Which biaxial strain in the (001) plane brings the band gap of GaP (zinc blende) to 1.299 eV, within 0.020 eV? Calculations with PBEsol in VASP can answer this. The available settings are limited to -3, -2, -1 and 0 %, so the answer has to be taken from among these.

At 0 %, the calculation gives 1.456 eV. An extreme setting was used first, and the value it produced is too high. The remaining options are all on one side, so the next run is at -2 %, with the result 1.233 eV. Drawing a straight line through the two most recent points puts the target near -1.4 %, so the next run is at -1 %, the closest setting available, and it yields 1.346 eV. Neither -2 % nor -1 % gives a result within the tolerance, although the target of 1.299 eV lies between their results and the two are neighbouring settings. The search therefore ends with no match. The better of the two is -1 %, at 1.346 eV, and a straight line between the results would meet the target near -1.4 %.